The search concerns FePS (P2_1/c): which share of P replaced by Si gives a lattice parameter a of 5.545 Å, within 0.002 Å? It is carried out with r2SCAN in the unnamed code. Runs are restricted to the settings 0, 6.25, 12.5 and 25 %.

The search begins at 12.5 %, which gives 5.522 Å. The result falls short of the target. To learn the direction, a second run is made at 25 %. It gives 5.544 Å. This is close enough to the target. The search was completed in two runs.